To find which of 11 crystals of space group C2/m that contain sulfur reaches a volume per atom of 22.538 Å³ within 0.400 Å³, calculations with LDA in VASP are made candidate by candidate.

The following table gives the known mean atomic mass of each candidate.

| candidate | mean atomic mass (u) |
|---|---|
| Ti2FeS4 | 40.0 |
| Pb2SeS | 131.4 |
| GeSnSeS3 | 61.1 |
| TaNbV2S8 | 52.7 |
| Ge5Sn2S7 | 58.9 |
| Ca2Mg4Te3S3 | 54.7 |
| SnSeS | 76.6 |
| Pb4Te2SeS | 149.4 |
| Cd4Te2SeS | 102.0 |
| Ge4Te2SeS | 82.1 |
| La2AlGaS6 | 56.7 |

Among crystals of space group C2/m that contain sulfur, a higher mean atomic mass has mostly gone with a larger volume per atom in earlier results, and this guides the search.

1. For Ti2FeS4, the first candidate, the result is 14.319 Å³.
2. The value falls short, so the choice falls on a higher mean atomic mass: Cd4Te2SeS (102.0 u) yields 23.344 Å³.
3. With the result above the target, Ge4Te2SeS is chosen for its lower mean atomic mass of 82.1 u. It gives 22.432 Å³.

Since this is within the tolerance of the target value, this crystal is the one that was looked for, found after three runs.